The goal is a density of 5.980 g/cm³ for NbO2 (I4_1/a), within 0.007 g/cm³, by adjusting the pressure. The runs below were done with HSE06 in the unnamed plane-wave code. Of all the settings one might want, only 0, 1.5, 3 and 6 GPa can actually be computed.

The first run, at 0 GPa, gives 5.949 g/cm³. The value so far is too low. Since pressure raises the density, the next setting to try is 3 GPa, which gives 6.018 g/cm³.

From a straight line through the two most recent results, the target should be at about 1.3 GPa. The run at 1.5 GPa, as close as possible to that, gives 5.982 g/cm³. This result is close enough to 5.980 g/cm³, and the search ends after three runs.